Matching a prescribed formation energy within a set of crystals that contain aluminium

Which of 12 crystals that contain aluminium has a formation energy of -0.572 eV/atom, within 0.070 eV/atom? We calculate formation energy for one candidate at a time, at the PBE level with the unnamed plane-wave code.

Previously calculated values of the mean nearest-neighbour distance for all candidates are collected in the table that follows.

```
candidate    structure  mean nearest-neighbour distance (Å)
AlGaIn2SeS5         P1                                 2.47
NbAlPb2O6         Amm2                                 2.06
AlInP2            P3m1                                 2.43
AlGa3O6             R3                                 1.93
Al2In3P5           R3m                                 2.46
Al2Ga3SbAs4        R3m                                 2.50
TaAlO4              P1                                 1.83
Al2In7Ni6           R3                                 2.56
ScNb3Al12         P4mm                                 2.78
AlInSbP             Cm                                 2.53
Al5Au4Sn3        P-42m                                 2.69
ScAlSi           P-6m2                                 2.58
```

Earlier results for crystals that contain aluminium indicate that those with a larger mean nearest-neighbour distance mostly have a higher formation energy, which is used to guide the search.

The first candidate, NbAlPb2O6, gives a formation energy of -2.095 eV/atom.

Since the value is too low, Al2In7Ni6 is tried next, having a larger mean nearest-neighbour distance of 2.56 Å. It yields -0.215 eV/atom.

Following a straight line through the last two results points to a mean nearest-neighbour distance of roughly 2.47 Å. The nearest candidate, AlGaIn2SeS5 with 2.47 Å, gives -0.618 eV/atom.

With this, the crystal sought is found after three runs.